### Screening crystals that contain gallium by minimum direct gap

There are 11 crystals that contain gallium to choose from, and the aim is a minimum direct gap of 0.408 eV, within 0.060 eV. Each candidate's minimum direct gap is computed separately at the rev-vdW-DF2 level in Quantum ESPRESSO 7.5.

The volume per atom of every candidate is already known from previous calculations. The values are as follows.

\begin{tabular}{lrr}
\hline
candidate & structure & volume per atom (Å³) \\
\hline
Ga2AsBr & R3m & 28.282 \\
GaAlN2 & Pmma & 15.404 \\
Ga2In2SeS3 & Cm & 25.084 \\
Ga5InTe6 & Cm & 31.291 \\
GaS & R-3m & 21.808 \\
GaS & P6\_3/mmc & 21.775 \\
Ga2TeSe & P-3m1 & 27.965 \\
GaBAsN & Amm2 & 16.720 \\
Mg2Ga2Te2S3 & P-3m1 & 24.130 \\
GaBN2 & Pmm2 & 11.365 \\
LiGa3As2Se2 & P-4m2 & 23.347 \\
\hline
\end{tabular}

The choice is guided by earlier results for crystals that contain gallium, in which the minimum direct gap is mostly smaller where the volume per atom is larger.

The first candidate is GaBAsN, whose minimum direct gap comes out at 1.447 eV. This is too high, so a crystal with a larger volume per atom is taken next: Ga2TeSe, whose volume per atom is 27.965 Å³. It gives 0.375 eV. This crystal therefore meets the requirement, and the search is complete.